Screening crystals that contain gallium for a specified volume per atom

The aim is to identify, among 16 crystals that contain gallium, a crystal whose volume per atom is 12.7 Å³ to within 0.9 Å³. Candidates are calculated one after another with PET-OMat-S using UPET 0.3.1. The candidates and their known mean atomic mass are as follows.

| candidate | structure | mean atomic mass (u) |
|---|---|---|
| Ga7SbAs6 | I-4m2 | 75.67 |
| Ga6PN5 | P3m1 | 43.28 |
| GaIn3Sb4 | R3m | 112.65 |
| AlGa3Sb4 | R3m | 90.40 |
| GaIn4As3P2 | Imm2 | 81.57 |
| AlGa3In2Sb4As2 | Cm | 91.89 |
| GaB2SbAs2 | I-4m2 | 60.49 |
| Ga4CdAs4S | R3m | 72.30 |
| Al2Ga2SiO8 | C2/m | 26.88 |
| YGa6 | Pm-3m | 72.46 |
| AlGa4InAs3P3 | P1 | 61.53 |
| GaInSb2 | P-4m2 | 107.02 |
| Sc2GaN3 | Immm | 33.61 |
| GaCoCuAs | Pmn2_1 | 66.78 |
| AlGa2TlP4 | Pm | 61.84 |
| Ga2In2BiSbAs2 | Pm | 106.21 |

In earlier results for crystals that contain gallium, the volume per atom was mostly larger when the mean atomic mass was higher. This tendency is used to select among the candidates. Calculated first, Ga2In2BiSbAs2 has a volume per atom of 30.7 Å³. To bring the result down, a crystal with a lower mean atomic mass is chosen, namely Ga6PN5 at 43.28 u, and it yields 13.0 Å³. The result is close enough to 12.7 Å³, so this is the crystal that was looked for. The search took two runs.